Target: a strain normal to the plane of 0.56 % for Mo2TeSe3 (P3m1), within 0.08 %. Setting to vary: biaxial strain in the (0001) plane. Each value is calculated with PET-OMat-S+D3(BJ) in UPET 0.3.1. Runs are possible only at -1.5, -0.75, +0.75 and +1.5 %.

We start at +1.5 %. The result is -0.82 %. The current result is too low. We know that a crystal that is stretched in a plane usually gets thinner across it. So we move to -0.75 %. The result there is 0.41 %.

The value moved the right way. It is still short of the target. At -1.5 %, further on, it is 0.81 %. We stop here with no setting found. The results for -1.5 % and -0.75 % lie on either side of 0.56 %, and no setting lies between them. Both miss the tolerance. The closest result is 0.41 %, from -0.75 %. The target would be reached at about -1.03 % on a straight line.